At which pressure does the lattice parameter a of CdSnO2 (P4mm) come to 3.9071 Å, within 0.0040 Å? Calculations with PET-OMat-S+D3(BJ), performed in UPET, are used to answer this. Calculations are available only at the following settings: 0, 1.5, 3 and 4.5 GPa.

The search begins at 3 GPa, which gives 3.8829 Å.

The value so far is too low. Since pressure usually shortens the lattice parameters, the next run uses 0 GPa, which gives 3.9412 Å.

Using a linear estimate from the last two runs, the target lies at about 1.8 GPa. The nearest available setting, 1.5 GPa, gives 3.9087 Å.

This is within the tolerance of the target, and the search ends.